Using r2SCAN in VASP, we looked for the biaxial strain in the (001) plane at which the density of LaPb3 (Cu3Au type) comes to 10.54 g/cm³, allowing a deviation of 0.01 g/cm³. The available runs are restricted to -2, -1, 0, +1 and +2 %, and intermediate settings were not computed.

The first run, at 0 %, gives 10.41 g/cm³. Given that stretching a crystal usually lowers its density, a value that is too low points toward −2 %, and the run there gave 10.54 g/cm³. That is close enough to the target, 10.54 g/cm³, and the search stops here after two runs.